## The volume per atom of CaPtB2O6 (R-3) as a function of biaxial strain in the (10-10) plane, with a search for a target value

The question is which biaxial strain in the (10-10) plane brings the volume per atom of CaPtB2O6 (R-3) to 11.18 Å³ within 0.01 Å³. I calculate this with PBE in VASP. Only the settings 0, +0.5, +1 and +1.5 % can be calculated here.

At +1 %, the first result is 11.11 Å³.

The last result was too low. Since stretching a crystal usually gives it more volume, the target lies toward +1.5 %, and that run gave 11.18 Å³. That is close enough to the target of 11.18 Å³, and the search ends here.